The aim is to find, among 13 crystals that contain gallium, a crystal whose formation energy is -0.200 eV/atom to within 0.040 eV/atom. Candidates are calculated one after another using PET-MAD-S 1.6 in UPET.

Earlier calculations provide the mean nearest-neighbour distance for every candidate, as given in the following table.

\begin{tabular}{lr}
\hline
candidate & mean nearest-neighbour distance (Å) \\
\hline
AlGa7Sb3As5 (Pm) & 2.49 \\
Li4Mg8GaAg3 (Pm-3m) & 2.85 \\
Ga2PN (R3m) & 2.07 \\
GaGeSbS4 (I-4m2) & 2.49 \\
Al2Ga2InAs5 (Imm2) & 2.48 \\
AlGa2InAs4 (Pm) & 2.47 \\
Ga4GeSb2Se (I-42m) & 2.51 \\
Sc3GaN4 (Cmmm) & 2.19 \\
AlGa3In2Sb6 (Cm) & 2.69 \\
Ga2Cu2TeS3 (C2) & 2.34 \\
Mg2GaAgS4 (Pmn2\_1) & 2.36 \\
AlGaIn8As10 (Pm) & 2.58 \\
AlGa3As2P2 (P3m1) & 2.40 \\
\hline
\end{tabular}

Earlier results for crystals that contain gallium show that those with a larger mean nearest-neighbour distance mostly also have a higher formation energy. This relation guides the choice of the next candidate.

1. The first candidate is Al2Ga2InAs5, with a formation energy of -0.488 eV/atom.
2. The last value being too low, AlGaIn8As10 follows, with a larger mean nearest-neighbour distance of 2.58 Å. It returns -0.393 eV/atom.
3. Drawing a straight line through the last two points gives a mean nearest-neighbour distance of approximately 2.78 Å. Among the candidates not yet calculated, Li4Mg8GaAg3 (2.85 Å) is nearest, and it gives -0.210 eV/atom.

With this result inside the tolerance, the crystal is identified and the search stops.